Finding a target mean nearest-neighbour distance for Ga2SbP (P3m1) by varying the biaxial strain in the (0001) plane

We want to find the biaxial strain in the (0001) plane at which Ga2SbP (P3m1) has a mean nearest-neighbour distance of 2.4910 Å, allowing 0.0020 Å either way. Each run is a calculation with PBE in VASP. Runs are available at -2, -1, 0, +1 and +2 % and at no other settings.

We start at 0 % and get 2.4696 Å. It helps to recall that stretching a crystal usually moves its atoms apart. With the value too low, this points us toward +2 %, which gives 2.4900 Å. That result is close enough to 2.4910 Å, and we can stop.